The aim is to find the pressure at which CdCuF4 (P4/mmm) has a lattice parameter a of 3.501 Å, within 0.005 Å. The lattice parameter a is calculated with LDA in GPAW 26.7.0. Calculations are available only at 0, 3, 6, 9 and 12 GPa.

The first run, at 0 GPa, gives 3.591 Å.

It is known that pressure usually shortens the lattice parameters. With the value so far too high, the search moves to 6 GPa, which yields 3.541 Å.

A straight line through the two latest runs meets the target at roughly 10.8 GPa. The next run is therefore at 12 GPa, the nearest available setting, giving 3.500 Å.

The result lies within the tolerance, so the search stops here.